The goal is an electron affinity of 4.7 eV, within 0.1 eV, among 12 films with (110) faces. Each candidate is calculated in turn, using PBE in Quantum ESPRESSO 7.5.

Known values of the band gap, taken from earlier calculations, are given for all candidates in the table.

```
candidate       crystal structure                     film  band gap (eV)
CsAu(110)               CsCl type                   12.4 Å            1.4
NbNO(110)                  I4_1md                    5.6 Å            1.9
BaO(110)                rock salt                   11.9 Å            1.6
CsI(110)                CsCl type                    6.6 Å            3.4
Cd5Te3Se2(110)                  –  12 Å, Se at the surface            1.0
MgTe(110)             zinc blende                    9.2 Å            2.5
MgSnP2(110)                 I-42d                    6.3 Å            0.7
PbSe(110)               rock salt                   17.6 Å            0.8
LiAgF2(110)                Pmn2_1                    8.5 Å            1.8
Na2Se(110)           antifluorite                    4.8 Å            2.1
CsRbClF(110)                 P4mm                    6.3 Å            4.6
KI(110)                 CsCl type                    6.1 Å            3.1
```

The choice is guided by earlier results for films with (110) faces: where the band gap is larger, the electron affinity is mostly smaller.

The first candidate is KI(110), with an electron affinity of 2.0 eV.

Too low. Moving to a smaller band gap, we try PbSe(110) (0.8 eV) and get 3.8 eV.

Below target, so we choose a smaller band gap. MgSnP2(110) (0.7 eV) gives 4.7 eV.

The search is therefore over: this crystal meets 4.7 eV.